Finding a target band gap within crystals that contain chlorine

Which of 12 crystals that contain chlorine has a band gap of 1.350 eV, within 0.100 eV? The band gap is calculated for one candidate at a time with r2SCAN+rVV10 in VASP. Prior to these calculations, the structures were relaxed with r2SCAN. The mean atomic mass of each candidate is already known and is listed below.

| candidate | structure | mean atomic mass (u) |
|---|---|---|
| Cs2WCl6 | Fm-3m | 73.60 |
| Cs2SiCl6 | Fm-3m | 56.29 |
| CsLiSn4Cl10 | I422 | 60.57 |
| Cs2HfCl6 | Fm-3m | 73.00 |
| InCl | Cmcm | 75.13 |
| K2BrClO6 | R3m | 28.95 |
| Cs2SiCl2F4 | I4/mmm | 48.98 |
| Cs2SnCl6 | Fm-3m | 66.36 |
| AgCl | rock salt | 71.66 |
| La2B4BrClO8 | P1 | 35.28 |
| LaB2ClO4 | P-1 | 32.50 |
| TiCl2 | fluorite | 39.59 |

For crystals that contain chlorine, earlier results indicate that the band gap is mostly smaller when the mean atomic mass is higher. The search makes use of this.

The first candidate is TiCl2, with a band gap of 1.846 eV.

Since the result is too high, the next candidate should have a higher mean atomic mass. We choose Cs2SiCl6, with 56.29 u, and obtain 3.824 eV.

Contrary to the rule of thumb, Cs2SiCl6 takes the result further from the target. The mean atomic mass evidently does not decide alone, and we continue. With the result above the target, we continue with InCl, whose mean atomic mass is higher at 75.13 u. It gives 1.359 eV.

The search thus ends with this crystal, which meets the target within the tolerance.